### Which of the films with (010) faces that contain phosphorus has the wanted electron affinity

I looked for a crystal among 9 films with (010) faces that contain phosphorus whose electron affinity is 3.82 eV, allowing 0.02 eV either way, using HSE06@PBE in GPAW 26.7.0 on one candidate at a time. The geometries come from an earlier relaxation with PBE.

For reference, here is the band gap of every candidate from earlier calculations.

```json
[
  {"candidate": "Al3GaAs3P(010)", "crystal structure": "Cm", "film": "8.0 Å", "band gap (eV)": 1.9},
  {"candidate": "Al2InSbP2(010)", "crystal structure": "–", "film": "12 Å, Sb at the surface", "band gap (eV)": 0.9},
  {"candidate": "AlIn2As2P(010)", "crystal structure": "Cm", "film": "4.2 Å", "band gap (eV)": 2.5},
  {"candidate": "Ga6As5P(010)", "crystal structure": "Cm", "film": "12.1 Å", "band gap (eV)": 1.6},
  {"candidate": "Al2SbP(010)", "crystal structure": "Cm", "film": "4.1 Å", "band gap (eV)": 2.4},
  {"candidate": "Al2GaAsP2(010)", "crystal structure": "Imm2", "film": "17.8 Å", "band gap (eV)": 1.7},
  {"candidate": "Al5GaAs4P2(010)", "crystal structure": "Cm", "film": "18.0 Å", "band gap (eV)": 1.7},
  {"candidate": "Ga3AsP2(010)", "crystal structure": "Imm2", "film": "11.8 Å", "band gap (eV)": 1.7},
  {"candidate": "GaAlP2(010)", "crystal structure": "Pmc2_1", "film": "20.2 Å", "band gap (eV)": 2.1}
]
```

Earlier results for films with (010) faces that contain phosphorus show that those with a larger band gap mostly have a smaller electron affinity. I use this to guide the choice.

1. I start with Al3GaAs3P(010), which gives 3.90 eV.
2. That is too high, so I take a crystal with a larger band gap: Al2SbP(010), with 2.4 eV. It gives 3.46 eV.
3. Drawing a straight line through the two most recent results, the target corresponds to a band gap of roughly 2.0 eV. Of the candidates left, GaAlP2(010) (2.1 eV) is nearest, and its result is 3.82 eV.

This is the crystal I was looking for.